The question is which of 12 crystals of space group Cmmm has a density of 3.47 g/cm³, within 0.50 g/cm³. The density is calculated for one candidate at a time with r2SCAN in the unnamed code. Already known for all candidates is the mean atomic mass. It appears in the table.

```
candidate  mean atomic mass (u)
Al3Ir5                   130.26
Ta3VC4                    80.23
Hg3SnS4                  106.09
ZrTi3C4                   35.36
AgRe2                    160.10
W2MoS9                    62.68
GaIn3Te4                 115.57
Al7Cu                     31.55
In3Pb                    137.91
NaLaTi2O6                 35.36
ZrHfTi2N4                 52.68
WMo                      139.90
```

For crystals of space group Cmmm, the mean atomic mass and the density tend to rise together. A higher mean atomic mass usually means a higher density. The search uses this pattern.

1. First, NaLaTi2O6 is calculated. It gives 5.05 g/cm³.
2. The value is too high. The search moves to a lower mean atomic mass. For Al7Cu, with 31.55 u, the result is 3.42 g/cm³.

The crystal matches the target within the tolerance. No further candidates are needed.